### The volume per atom of C (diamond) as a function of pressure

For C (diamond), the volume per atom depends on the pressure. We look for the setting that gives 5.63 Å³, within 0.01 Å³, using Tersoff in LAMMPS. The available settings are limited to 0, 3, 6, 9 and 12 GPa. Other settings cannot be computed.

At 0 GPa, the starting point, the value comes out as 5.67 Å³. Here the result is too high. Since pressure lowers the volume per atom, we can tell where to look rather than guess. The next run uses 3 GPa, and it yields 5.63 Å³. We are now within the tolerance, and the search is complete.